Candidates: 13 crystals of space group P-3m1 that contain silicon. Target: an elastic constant C33 of 121.90 GPa, within 7.00 GPa. Method SevenNet-0, code SevenNet 0.13.0, one candidate per run. The formation energy of each candidate is known from previous calculations:

```
candidate   formation energy (eV/atom)
FeNi3Si2                         -0.46
HfTaIn2Si2                        0.16
Ni3RuSi2                         -0.51
CdCu2SiO4                        -0.88
Co2PdSi6                         -0.42
Ni2IrSi6                         -0.42
Co2PtSi6                         -0.48
MgCu2SiO4                        -1.38
Ni3IrSi2                         -0.54
HfMnIn2Si2                        0.11
Co2IrSi6                         -0.47
Ni2PtSi6                         -0.40
SnSiO4                           -1.86
```

The choice follows a trend seen in earlier results for crystals of space group P-3m1 that contain silicon: where the formation energy is higher, the elastic constant C33 is mostly lower.

Starting with Ni2PtSi6 gives an elastic constant C33 of 191.85 GPa.

Too high. The next choice is HfMnIn2Si2, whose formation energy is higher at 0.11 eV/atom. It yields 125.27 GPa.

This is the crystal sought, and the search ends.